## Selecting from crystals that contain lead by minimum direct gap

We search among 13 crystals that contain lead for one with a minimum direct gap of 2.672 eV within 0.100 eV, computing one candidate at a time with PBE in CP2K 2026.2. The following table gives the volume per atom of the candidates, as obtained in earlier calculations.

| candidate | volume per atom (Å³) |
|---|---|
| TaInPb2O6 (P4/mmm) | 14.293 |
| SiSn2PbO8 (C2) | 14.552 |
| Nb2PbO6 (R3) | 14.325 |
| MgPb2F6 (I4/mmm) | 14.377 |
| SnPb2SeS2 (Cm) | 27.890 |
| Zr2Pb3O7 (I4/mmm) | 15.489 |
| PbBIF4 (F-43m) | 18.105 |
| PbBiClO2 (Cmcm) | 20.785 |
| PtPbBr6 (R-3m) | 42.919 |
| CdPb3Se4 (C2/m) | 28.644 |
| GaPb3PO7 (P6_3mc) | 17.105 |
| TiSnPb2O6 (Fm-3m) | 13.459 |
| Pb4TeSe2S (C2/m) | 30.679 |

Among crystals that contain lead, a larger volume per atom has mostly gone together with a smaller minimum direct gap in earlier results, and the search makes use of this. Candidate one is Pb4TeSe2S, which yields 0.421 eV. The result lies below the target. We move to a smaller volume per atom and choose Nb2PbO6 (14.325 Å³), which yields 2.737 eV. That is within the tolerance, so the search has found its crystal.